For Na4Mg2SeS3 (Fmm2), the volume per atom should reach 26.433 Å³, within 0.030 Å³. The task is to find the strain along [010] under uniaxial stress at which this happens. Each run is a PET-OMat-S calculation in UPET. The calculations can only be done at 0, +1.5, +3 and +4.5 %.

The first run, at 0 %, gives 26.118 Å³. So far the result is too low. Since stretching a crystal usually gives it more volume, the next setting should be +1.5 %. The run with +1.5 % gives 26.268 Å³. The last two runs define a straight line. This line reaches the target at roughly +3.1 %. The run at the nearest setting, +3 %, gives 26.435 Å³. The target of 26.433 Å³ is met within the tolerance. The search took three runs.